# Screening crystals that contain magnesium for a target formation energy

The task is to find, among 10 crystals that contain magnesium, one with a formation energy of -1.9916 eV/atom, within 0.1000 eV/atom. Candidates are calculated one after another with SevenNet-0 in SevenNet 0.13.0. The volume per atom of each candidate is known from earlier calculations and is listed in the table below.

```
candidate           volume per atom (Å³)
MgSiGeSnN4 (P1)                    12.97
Na2MgGeO4 (C2/m)                   10.68
MgGeP2 (R-3m)                      17.52
Mg2Mn3AlSe8 (R-3m)                 22.84
MgTe2 (Pa-3)                       30.08
Mg5CdSb4 (P-42m)                   29.67
MgCd5Se3S3 (P3m1)                  27.55
LiMgAlF6 (P-31c)                   10.25
LiMg14Ga (Amm2)                    22.08
LaMgTiO4 (I4mm)                    12.98
```

We can use a trend from earlier results for crystals that contain magnesium: those with a larger volume per atom mostly show a higher formation energy.

1. LiMg14Ga is the first candidate. Its result is -0.0264 eV/atom.
2. Since the result is above the target, the next candidate should have a smaller volume per atom. We choose Na2MgGeO4 (10.68 Å³), which gives -1.9828 eV/atom.

The result is within the tolerance, so this is the crystal we were looking for.